Goal: find the biaxial strain in the (100) plane at which the effective hole mass of TiSiO4 (C2) equals 1.683 mₑ to within 0.005 mₑ. Method: PBE calculations in VASP 6.6.1. Runs can be done at 0, +0.5, +1 and +1.5 %, and at no other setting.

Starting at +0.5 %, the calculation gives 1.633 mₑ. The value is below the target. With only one run we cannot tell which way to move, so we try +1 %. The result is 1.596 mₑ. The linear estimate from the last two runs is about -0.18 %. At 0 %, the nearest available setting, the result is 1.686 mₑ. This lies within the tolerance around the target, and the search is complete after three runs.